This search looks for the biaxial strain in the (0001) plane at which Hf3V2N5 (R-3m) has a volume per atom of 10.685 Å³, within 0.010 Å³. Each run uses SevenNet-0 in SevenNet. Runs are available only at 0, +1, +2 and +3 %.

Starting at +2 %, the calculation gives 10.770 Å³.

The last result was too high. The next setting was chosen on the side indicated by a known effect. That effect is that stretching a crystal usually gives it more volume. With +1 %, the value is 10.685 Å³. This value lies close enough to the target of 10.685 Å³. The search is complete.